Question: which of 10 crystals that contain magnesium reaches a Young's modulus of 57 GPa, within 6 GPa? I compute candidates one by one using PBE in the unnamed code.

Earlier calculations give the formation energy of each candidate:

```
candidate      structure  formation energy (eV/atom)
Li2MgSn           P4/mmm                      -0.284
MgZn3Cd2Se3S3       P31m                      -0.763
MgMnS2             P-4m2                      -1.033
Mg3Sn               Cmmm                      -0.087
MgCd2O3             P3m1                      -1.491
Sr2MgReO6          Fm-3m                      -2.465
Sr3Mg3N4            P2/m                      -0.528
Mg2HfSnO6             R3                      -2.588
MgZnO2            Pmn2_1                      -2.025
MgZnCd2S2O2         Amm2                      -1.169
```

I rely on a trend from earlier results for crystals that contain magnesium: those whose formation energy is higher mostly have a Young's modulus that is lower.

The search begins with Sr2MgReO6, with a Young's modulus of 189 GPa. Above the target, so the next candidate should have a higher formation energy. Sr3Mg3N4, at -0.528 eV/atom, gives 83 GPa. That is too high, so I turn to a crystal with a higher formation energy: Mg3Sn, at -0.087 eV/atom. It gives 52 GPa. This crystal fits the requirement. Search complete.